Which of 15 crystals of space group Cm has a band gap of 3.06 eV, within 0.20 eV? To answer this, the band gap is computed for each candidate in turn, with G0W0@PBE in VASP. These calculations used structures relaxed in advance with PBEsol. For each candidate, the mean atomic mass is known in advance. The values are:

```
candidate   mean atomic mass (u)
Rb2KNaS6                    42.5
ScAlO3                      24.0
Ga4As3P                     66.8
HfTi3O8                     37.5
Ga2SiGeO7                   32.0
ZnSiO3                      28.3
In4AsP3                     78.4
Ga3AlAs4                    67.0
Al2SiGeO7                   24.2
Na4SiGeO6                   24.1
NaLiSi4N6                   18.9
In2SiGeO7                   40.2
CsSrBr3                     92.0
AlGaInSb3                   96.1
AlGa3As2P2                  56.0
```

The choice was guided by a trend found in earlier results for crystals of space group Cm: where the mean atomic mass is higher, the band gap is mostly smaller.

The first candidate is Ga4As3P, with a calculated band gap of 1.49 eV. This result is too low, so a crystal with a lower mean atomic mass is taken next: Rb2KNaS6, with 42.5 u. It gives 2.99 eV. This crystal is therefore the one sought.